We searched among 10 crystals of three elements for one with a shear modulus of 27 GPa, within 3 GPa, calculating the shear modulus with PET-MAD-S 1.6+D3(BJ) in UPET 0.3.1 for one candidate at a time.

The candidates and their mean nearest-neighbour distance, taken from earlier calculations, are summarised in the following table.

```json
[
  {"candidate": "Ag4I3Cl (P3m1)", "mean nearest-neighbour distance (Å)": 2.7817},
  {"candidate": "Au2BrCl (I-4m2)", "mean nearest-neighbour distance (Å)": 2.3419},
  {"candidate": "ZrSiC2 (P6_3mc)", "mean nearest-neighbour distance (Å)": 1.9498},
  {"candidate": "Hf4TiSe10 (C2/m)", "mean nearest-neighbour distance (Å)": 2.6255},
  {"candidate": "W2TeS3 (P-3m1)", "mean nearest-neighbour distance (Å)": 2.4648},
  {"candidate": "CsK2P (Heusler)", "mean nearest-neighbour distance (Å)": 3.4780},
  {"candidate": "YAlN2 (R-3m)", "mean nearest-neighbour distance (Å)": 2.1949},
  {"candidate": "ZrHfSe4 (P-3m1)", "mean nearest-neighbour distance (Å)": 2.6760},
  {"candidate": "TaBiF8 (Cmmm)", "mean nearest-neighbour distance (Å)": 2.0044},
  {"candidate": "WMoO4 (Cm)", "mean nearest-neighbour distance (Å)": 2.0130}
]
```

Since earlier results for crystals of three elements show that a lower shear modulus is mostly found where the mean nearest-neighbour distance is larger, the search was directed accordingly.

The initial calculation, for W2TeS3, gives 32 GPa. As the value lies above the target, the search continued with Hf4TiSe10, which has a larger mean nearest-neighbour distance of 2.6255 Å and gives 25 GPa. The crystal thus meets the target of 27 GPa within the tolerance and is the one the search was aimed at.